I looked for the number of layers at which the ionisation energy of CaCl2 (R-3m) comes to 8.22 eV, within 0.02 eV, using LDA in SIESTA 5.4.2. The crystal structures had been relaxed with rev-vdW-DF2 before these calculations. The available settings for runs are 1, 2, 3 and 5 layers, and no others.

I started at 5 layers, which gives 7.84 eV. With the first run at the limit of the range giving a value that was too low, every remaining setting lies on one side of it. Next in line was 3 layers, which gave 7.92 eV. Still short of the target in the right direction. A run at 2 layers, further on, gives 8.01 eV. The value moved toward the target but did not reach it. At 1 layer, further along, it is 8.22 eV. That is within the tolerance of the target, so the search ends here.